This section describes a search among 10 crystals of space group P4/mmm that contain bismuth for one whose elastic constant C12 equals 46 GPa, within 4 GPa. Each candidate is calculated individually with MACE-MPA-0 in MACE 0.3.16.

Earlier calculations provide the mean nearest-neighbour distance for every candidate, as summarised in the following table.

```
candidate  mean nearest-neighbour distance (Å)
Sr2NbBiO6                                2.256
ScRuBi2O6                                2.160
AlCoBi2O6                                2.062
RbRu2BiO6                                2.140
KRu2BiO6                                 2.135
NaNdBiI                                  3.241
NaRu2BiO6                                2.121
La2AlBiO6                                2.128
LaAl2BiO6                                2.061
Rb6BiAs                                  3.780
```

Among crystals of space group P4/mmm that contain bismuth, a larger mean nearest-neighbour distance has mostly been found together with a lower elastic constant C12 in earlier results, and the search is directed accordingly. The first candidate is NaNdBiI, whose elastic constant C12 comes out as 36 GPa. Being below the target, this result points to a crystal with a smaller mean nearest-neighbour distance. ScRuBi2O6, whose mean nearest-neighbour distance is 2.160 Å, gives 126 GPa. The value lies above the target. The search therefore moves to Sr2NbBiO6, whose mean nearest-neighbour distance of 2.256 Å is larger, and obtains 123 GPa. After three runs, the workflow stops with no result in the required range. The selection rule, applied to the values computed so far, indicates a mean nearest-neighbour distance between 2.256 Å and 3.241 Å for the wanted crystal. None of the candidates not yet computed lies in this range. The value closest to it is 36 GPa, obtained for NaNdBiI.